# Adjusting biaxial strain in its plane to set the minimum direct gap of W2Mo2Te4Se3S (single layer)

Calculations with PBE in VASP were used to find the biaxial strain in its plane at which the minimum direct gap of W2Mo2Te4Se3S (single layer) came to 1.27 eV, to within 0.01 eV. Runs were available for 0, +0.5, +1 and +1.5 %, and only for these.

Starting at 0 %, the calculation returned 1.31 eV.
The value from the first run was too high. That run had used an extreme setting, so all remaining settings lay on one side of it, and +0.5 % came next, giving 1.27 eV.
This was within the tolerance, and the search ended after two runs.